Selecting from crystals that contain yttrium by electronic permittivity

We have 13 crystals that contain yttrium and want one with an electronic permittivity of 4.11, give or take 0.10. The electronic permittivity is obtained from r2SCAN calculations in the unnamed code, for one candidate after another. We already have the minimum direct gap for each candidate from previous calculations:

| candidate | structure | minimum direct gap (eV) |
|---|---|---|
| Cs2LiYCl6 | Fm-3m | 5.463 |
| YInCO | P6_3mc | 1.445 |
| YHO2 | Pmn2_1 | 5.590 |
| YAlO3 | Pnma | 6.268 |
| LuYGa2O6 | Imm2 | 4.634 |
| PaYO4 | I4_1/amd | 3.385 |
| YV2InO8 | I-4 | 2.514 |
| Y2Si2S7 | C2/m | 2.307 |
| LaYAl2O6 | Imm2 | 4.673 |
| LuYAl2O6 | Imm2 | 5.134 |
| LuYIn2O6 | Imm2 | 2.800 |
| YGa2N3 | P3m1 | 1.790 |
| YCuO2 | R-3m | 2.951 |

The choice is guided by what earlier results show for crystals that contain yttrium, namely that a larger minimum direct gap mostly comes with a lower electronic permittivity.

For the first candidate, Cs2LiYCl6, the calculation gives 2.81.

The value is below the target, so we turn to a crystal with a smaller minimum direct gap. For PaYO4, at 3.385 eV, the result is 5.01.

The linear estimate from the last two results places the target near a minimum direct gap of 4.235 eV. The closest remaining candidate is LuYGa2O6, at 4.634 eV, which yields 4.22.

A linear estimate based on the last two results suggests a minimum direct gap of about 4.808 eV. We therefore calculate LaYAl2O6, whose minimum direct gap of 4.673 eV is the nearest remaining, and find 4.15.

This result is within the tolerance of the target value, so the search stops, having needed four runs.